Among 15 crystals that contain indium, we look for one with a formation energy of -1.905 eV/atom, within 0.070 eV/atom. Each candidate is calculated in turn, using MACE-MPA-0 in MACE.

For reference, the table below lists the mean nearest-neighbour distance of every candidate, taken from earlier calculations.

| candidate | structure | mean nearest-neighbour distance (Å) |
|---|---|---|
| Al2In4B2Sb3As5 | Amm2 | 2.4030 |
| MnIn2AgS4 | I-42m | 2.4661 |
| In3Ni3Sb2 | Pmm2 | 2.5999 |
| Al3In3B2N8 | P3m1 | 1.8247 |
| AlIn3As4 | Pm | 2.5804 |
| Ti3InN | Pm-3m | 2.2797 |
| YScInN3 | Pm | 2.3110 |
| YGaInN3 | C2/m | 2.1879 |
| AlIn3As3N | P3m1 | 2.4173 |
| In4Ni3Sn | P4mm | 2.7921 |
| GaIn2As3 | Imm2 | 2.5631 |
| La2ScInO6 | P4/mmm | 2.2148 |
| Al3In2Sb2As3 | R3m | 2.5688 |
| GaIn3As4 | P3m1 | 2.6114 |
| ScInCu2O4 | C2/m | 1.9286 |

We choose with a rule drawn from earlier results for crystals that contain indium: a larger mean nearest-neighbour distance mostly means a higher formation energy.

For the first candidate, Ti3InN, the calculation gives -0.910 eV/atom. Too high. The next candidate, ScInCu2O4, has a smaller mean nearest-neighbour distance (1.9286 Å) and gives -1.867 eV/atom. So this crystal is the answer, matching -1.905 eV/atom closely enough.